At which pressure does the lattice parameter c of Zr3TiO8 (P-4m2) equal 10.63 Å, within 0.01 Å? MACE-MPA-0 calculations in MACE are used to answer this. Runs are available at 0, 2, 4 and 6 GPa and at no intermediate or further settings.

The first run, at 4 GPa, gives 10.49 Å.
The result so far is too low. Since pressure usually shortens the lattice parameters, the next run used 0 GPa, which gave 10.63 Å.
This is within the tolerance, so the search ends after two runs.